### Screening crystals that contain titanium by their formation energy

We search among 14 crystals that contain titanium for one whose formation energy equals -0.5082 eV/atom to within 0.0600 eV/atom. Each candidate is calculated in turn, using PET-OMAD-S in UPET.

The table below lists, for each candidate, the mean nearest-neighbour distance obtained in earlier calculations.

| candidate | structure | mean nearest-neighbour distance (Å) |
|---|---|---|
| ZrTiSi2 | Pmc2_1 | 2.528 |
| ZrHfTi2N2 | Amm2 | 2.127 |
| Ti2WCN2 | P3m1 | 2.110 |
| ZrTi2TaSi4 | Pmmm | 2.612 |
| TiMo7 | P2/m | 2.693 |
| HfTi3N4 | R-3m | 2.130 |
| HfTi3Ge2 | I4mm | 2.664 |
| TiNb7N8 | Cmmm | 2.152 |
| TiTa2Al8W | Imm2 | 2.695 |
| TiAl4 | R-3m | 2.787 |
| HfTi3Si8 | Amm2 | 2.497 |
| Ti5V2C2N5 | R3m | 2.082 |
| Ti3WSi4 | Pmmm | 2.550 |
| TiTaNbAl5 | P4/mmm | 2.773 |

The choice of candidates is guided by what earlier results show for crystals that contain titanium, namely that those with a larger mean nearest-neighbour distance mostly have a higher formation energy. The search begins with ZrTiSi2, which yields -0.9080 eV/atom. The result falls short of the target. We therefore choose TiTa2Al8W, with its larger mean nearest-neighbour distance of 2.695 Å, and the calculation gives -0.2245 eV/atom. If the last two results are joined by a straight line, the target falls at a mean nearest-neighbour distance of about 2.626 Å. The nearest candidate still available is ZrTi2TaSi4, at 2.612 Å, with a result of -0.5242 eV/atom. This crystal is therefore the one the search was looking for.